**The biaxial strain in the (001) plane at which CsPbCl3 (cubic perovskite) has the wanted density**

The question is which biaxial strain in the (001) plane gives CsPbCl3 (cubic perovskite) a density of 4.42 g/cm³, to within 0.01 g/cm³. I answered it with PBEsol calculations in VASP. Runs are only available at -3, -2, -1 and 0 %.

First run at 0 %, result 4.19 g/cm³. Since stretching a crystal usually lowers its density and the value so far is too low, -2 % is the next setting to try. It gives 4.34 g/cm³. A straight line through the last two runs reaches the target at about -3.1 %. The nearest available setting is -3 %, which gives 4.42 g/cm³. Close enough to 4.42 g/cm³, so that ends the search after three runs.